The aim is to identify, among 10 crystals of two elements, one with a maximum zone-centre phonon frequency without LO shift of 219 cm⁻¹ within 7 cm⁻¹, and to this end the candidates are calculated one at a time with PET-MAD-S 1.6+D3(BJ) in UPET 0.3.1.

Each candidate's mean atomic mass is available beforehand and is given in the following table.

| candidate | mean atomic mass (u) |
|---|---|
| AsP5 (Cm) | 38.3 |
| RuP2 (Pnnm) | 54.3 |
| AlP (wurtzite) | 29.0 |
| As2S3 (R-3m) | 49.2 |
| InP (zinc blende) | 72.9 |
| C5Br4 (P2_1/c) | 42.2 |
| Sb2S3 (Pnma) | 67.9 |
| AlSb (wurtzite) | 74.4 |
| ZnSe (wurtzite) | 72.2 |
| GaSe (R3m) | 74.3 |

The choice of candidates is guided by earlier results for crystals of two elements, in which the maximum zone-centre phonon frequency without LO shift is mostly lower where the mean atomic mass is higher.

The search opens with AlP, for which the maximum zone-centre phonon frequency without LO shift comes to 444 cm⁻¹.

The result lies above the target, so the next candidate should have a higher mean atomic mass. This is AsP5, whose mean atomic mass is 38.3 u, and it yields 435 cm⁻¹.

Because the value exceeds the target, As2S3 is tried next, since its mean atomic mass of 49.2 u is higher. It returns 340 cm⁻¹.

A linear estimate based on the last two results suggests a mean atomic mass of about 63.1 u. Of the remaining crystals, Sb2S3 (67.9 u) lies nearest to this, and its result is 331 cm⁻¹.

With the value too high, the next choice is ZnSe, which has a higher mean atomic mass of 72.2 u and gives 215 cm⁻¹.

This crystal is therefore the one that was sought, and the search ends here.